The goal here is to find the biaxial strain in the (0001) plane at which Ca3SiGe5 (R3) has a volume per atom of 22.41 Å³, within 0.04 Å³. We answer this with PBE+D3(BJ), using CP2K. Calculations are available at -2.4, -1.6, -0.8 and 0 % and at no other settings.

A first calculation at 0 % yields 22.75 Å³. We know that stretching a crystal usually gives it more volume. With the current value too high, this points to -1.6 % as the next setting, which gives 22.32 Å³. One result at -1.6 % and one at 0 % enclose the target. The next step is -0.8 %, between them, with a result of 22.54 Å³. Neither -1.6 % nor -0.8 % gives a result within the tolerance, although 22.41 Å³ lies between their results and no setting exists between them. Of the two, -1.6 % is closer, with 22.32 Å³. If we draw a straight line between the two results, it meets the target at about -1.27 %.